Tuning the density of HfPtSe4 (C2/m) by biaxial strain in the (100) plane

The density of HfPtSe4 (C2/m) should come to 8.16 g/cm³, within 0.01 g/cm³. I search over the biaxial strain in the (100) plane, with r2SCAN+D3(BJ) in VASP 6.6.1. I have no settings other than -1.5, -1, -0.5 and 0 % to work with.

At 0 % the result is 8.06 g/cm³. So far the result is too low. I know that stretching a crystal usually lowers its density. That points to -1 %, and there I got 8.16 g/cm³. That is within the tolerance, so I stop here.